This section records a search for the biaxial strain in the (001) plane that brings the volume per atom of Mg3BN3 (P4/mmm) to 10.32 Å³, with a tolerance of 0.03 Å³. All runs use PBEsol in Quantum ESPRESSO 7.5. Calculations are available only at the following settings: -3, -2, -1 and 0 %.

The first run, at −3 %, gives 10.16 Å³. It is known that stretching a crystal usually gives it more volume. With the current value too low, the next run therefore uses −2 % and returns 10.33 Å³. That is close enough to 10.32 Å³, and no further runs are made. In total two runs were needed. Interpolated between the runs, the setting for exactly 10.32 Å³ is about −2.06 %.